### Target minimum direct gap of SrCaTi2O6 (I-42m): determination of the required biaxial strain in the (001) plane

At which biaxial strain in the (001) plane does the minimum direct gap of SrCaTi2O6 (I-42m) come to 2.30 eV, within 0.01 eV? This is answered by PBEsol calculations carried out in VASP. Runs are restricted to -1.6, -0.8, 0, +0.8 and +1.6 %, and no other settings can be used.

At 0 %, a value of 2.21 eV is obtained. The value is too low. To find which way to go, a run at −0.8 % is made, giving 2.26 eV.

From a straight line through the last two results, the target is expected at about −1.44 %. The run at −1.6 %, the nearest possible, gives 2.30 eV. This is within the tolerance, and the search ends.